Using PET-OMAD-S in UPET, I vary the share of Ga replaced by Al until the linear thermal expansion coefficient at 300 K of GaP (zinc blende) is 3.25 ×10⁻⁶/K to within 0.10 ×10⁻⁶/K. Runs are possible at 0, 25, 50, 75 and 100 % and at no other setting.

Starting at 50 %, I get 3.81 ×10⁻⁶/K.
The value is above the target. To find out which way to move, I ran 0 %, which gives 4.85 ×10⁻⁶/K.
By a straight line through the last two results, the target lies at about 77 %. I ran the nearest setting, 75 %, and got 3.29 ×10⁻⁶/K.
Good enough: the result is within tolerance, and I made three runs in total.

Here are all the runs described above, in the order I made them.

```
share replaced (%)	linear thermal expansion at 300 K (×10⁻⁶/K)
50	3.81
0	4.85
75	3.29
```